Task: find the biaxial strain in the (100) plane at which SrTaNO2 (I4/mcm) has a volume per atom of 13.234 Å³ (tolerance 0.040 Å³). Method: r2SCAN, in the unnamed code. The admissible settings are 0, +1.5, +3 and +4.5 %, and no others.

The first run is at +4.5 % and gives 13.761 Å³.

Result so far: too high. Known relation: stretching a crystal usually gives it more volume. Next setting accordingly: +1.5 %. Value: 13.210 Å³. This is within the tolerance, and the search ends.